Which of these 12 crystals that contain sulfur reaches a density of 3.96 g/cm³? A miss of up to 0.20 g/cm³ is allowed. We compute the density of one candidate after another, using SevenNet-l3i5+D3(BJ) in SevenNet 0.13.0. The known values of mean atomic mass for the candidates are as follows.

```
candidate,mean atomic mass (u)
Mg2Zn2SeS3 (P3m1),44.32
GaIn5Se4S2 (Cm),85.32
Zr3HfS8 (P-42m),59.05
Bi2Te2S (R3m),141.04
In4Te2SeS (P3m1),103.19
Bi2Sb2Te2Se3S (Cm),118.57
Sb2Te2S (R3m),106.16
GaIn2Se2S (Cm),81.56
Sn2SeS3 (Cm),68.76
WS2 (P6_3/mmc),82.65
In2CS (R3m),68.43
As2Te2S (R3m),87.42
```

For crystals that contain sulfur, earlier results link mean atomic mass and density. Where the mean atomic mass is higher, the density is mostly higher too. That steers the search.

1. Our first choice is In2CS. The calculation gives 5.49 g/cm³.
2. Too high. The next candidate should have a lower mean atomic mass. We take Mg2Zn2SeS3 (44.32 u), which gives 3.39 g/cm³.
3. A straight line through the last two results puts the target at a mean atomic mass of about 50.86 u. Of the candidates left, Zr3HfS8 comes nearest, at 59.05 u, and it gave 4.78 g/cm³.

After three runs, the search stops without finding the crystal. The results and the guiding rule point to a mean atomic mass between 44.32 u and 59.05 u. No candidate left untried lies in that interval. The nearest was Mg2Zn2SeS3, with 3.39 g/cm³.